I am searching for the biaxial strain in the (110) plane that brings the minimum direct gap of Cs3TaO8 (I-42m) to 3.858 eV, within 0.007 eV. Each run is an r2SCAN calculation in VASP 6.6.1. For this, I am restricted to runs at -1.5, 0, +1.5 and +3 %.

Run 1 at 0 %: 3.913 eV. The value is above the target. To find out which way to move, I ran −1.5 %, which gives 3.956 eV. A straight line through the last two runs reaches the target at about +1.9 %. The nearest setting available is +1.5 %, which gives 3.863 eV. Good enough: the result is within tolerance, and I made three runs in total.